Among 12 crystals that contain phosphorus, we want one whose estimated Vickers hardness is 4.9 GPa, within 0.1 GPa. The estimated Vickers hardness comes from GFN1-xTB calculations in tblite, one crystal at a time. Earlier calculations give the bulk modulus of each candidate. The table lists them.

```
candidate            bulk modulus (GPa)
Al4GaInAs4P2 (Pmm2)                65.0
Al6SbAs4P (Cm)                     69.0
Al3GaInP5 (R3m)                    70.0
Ga7As2P5 (R3m)                     65.7
Al2Ga2SbAs2P (P2)                  63.9
AlInP2 (I-42d)                     69.8
Ga2InAs2P (Imm2)                   64.7
Al5InAs2P4 (Cm)                    66.2
Al4As3P (P-4m2)                    68.7
In3AsP2 (Cc)                       62.6
Al2GaAs2P (Cm)                     65.3
Al4SbP3 (Amm2)                     71.5
```

Among crystals that contain phosphorus, the estimated Vickers hardness is mostly higher where the bulk modulus is higher. This is known from earlier results. We choose candidates with it in mind.

1. First we calculate Ga7As2P5. Its estimated Vickers hardness is 5.3 GPa.
2. The result is too high, so we go to a lower bulk modulus. The next candidate is Al2Ga2SbAs2P (bulk modulus 63.9 GPa). We get 4.0 GPa.
3. From the last two points, a straight line suggests a bulk modulus near 65.1 GPa. We take Al4GaInAs4P2, which has 65.0 GPa. The result is 4.2 GPa.
4. The result is too low. Next comes a crystal with a higher bulk modulus. We take Al2GaAs2P (65.3 GPa) and get 4.9 GPa.

This value is close enough to 4.9 GPa. We have found our crystal.